The task: find the share of Mo replaced by W at which TaMoN2 (P-6) has a density of 13.82 g/cm³, give or take 0.20 g/cm³. Calculations with PBEsol, run in VASP, will answer it. Keep in mind that runs can only be done at the following settings: 0, 33.3, 66.7 and 100 %.

At 0 %, the first run comes out at 11.54 g/cm³. With the first run at the end of the range and its value too low, the settings on one side are all that is left. The run with 33.3 % gives 12.61 g/cm³. A straight line through the last two runs reaches the target at about 71 %. The nearest available setting is 66.7 %, which gives 13.69 g/cm³. Here the result matches the target of 13.82 g/cm³ within the tolerance, and the search ends.